The task is to find, among 13 crystals of space group Pm-3m, a crystal with a mean nearest-neighbour distance of 2.0291 Å. The tolerance is 0.0500 Å. The calculations use PBEsol in VASP, one candidate at a time. We know the mean atomic mass of each candidate in advance. The table shows these values.

| candidate | mean atomic mass (u) |
|---|---|
| Sc3InC | 52.34 |
| TiN | 30.94 |
| Cs3RbBr4 | 100.48 |
| Te3Se5 | 97.21 |
| RbK3Cl4 | 43.07 |
| Sr4SeS3 | 65.70 |
| Sb | 121.76 |
| Mn3SnC | 59.11 |
| ZnFe3C | 48.99 |
| Zr3VC4 | 46.58 |
| LiNi3H4 | 23.38 |
| MgAg3C | 71.99 |
| Sr4SeO3 | 59.68 |

Among crystals of space group Pm-3m, a higher mean atomic mass mostly goes with a larger mean nearest-neighbour distance. Earlier results show this. We use it to choose the next candidate.

First, Te3Se5 is calculated. Its mean nearest-neighbour distance is 2.9302 Å. Since the result is too high, the next candidate has a lower mean atomic mass. It is ZnFe3C, whose mean atomic mass is 48.99 u. The calculation gives 2.0178 Å. This crystal meets the target within the tolerance. No further candidates are needed.